### Crystals that contain aluminium screened by formation energy

The task is to find, among 10 crystals that contain aluminium, one with a formation energy of -0.1864 eV/atom, within 0.0200 eV/atom. Candidates are calculated one after another with PBE in SIESTA 5.4.2. The volume per atom of each candidate is known from earlier calculations and is listed in the table below.

<table>
<tr><th>candidate</th><th>volume per atom (Å³)</th></tr>
<tr><td>Al3Ag (Cu3Au type)</td><td>16.924</td></tr>
<tr><td>AlGa2N3 (P3m1)</td><td>11.490</td></tr>
<tr><td>AlGaSbN (Pmm2)</td><td>19.227</td></tr>
<tr><td>Al2NiCu5 (R-3m)</td><td>12.209</td></tr>
<tr><td>Al3NiAg3 (Cm)</td><td>15.630</td></tr>
<tr><td>Al2CuPd (P-3m1)</td><td>16.384</td></tr>
<tr><td>TiAl3CoW (Amm2)</td><td>14.602</td></tr>
<tr><td>AlGaAsP3 (P3m1)</td><td>22.829</td></tr>
<tr><td>Zn6AlSb (R-3m)</td><td>17.201</td></tr>
<tr><td>Al3In3PN5 (P3m1)</td><td>14.735</td></tr>
</table>

Among crystals that contain aluminium, a larger volume per atom has mostly gone with a higher formation energy in earlier results. This guides which candidate to try next.

Starting with TiAl3CoW, we obtain -0.2238 eV/atom. Since the result is below the target, the next candidate should have a larger volume per atom. We choose Al3In3PN5 (14.735 Å³), which gives -0.5090 eV/atom. This goes against the rule: Al3In3PN5 is further from the target, not closer. The volume per atom evidently does not decide everything, and the search goes on. Because the last result is too low, the next choice is AlGaSbN, a crystal with a larger volume per atom (19.227 Å³). It gives -0.2027 eV/atom. This matches the target of -0.1864 eV/atom within the tolerance, so this crystal is the one we were looking for, found after three runs.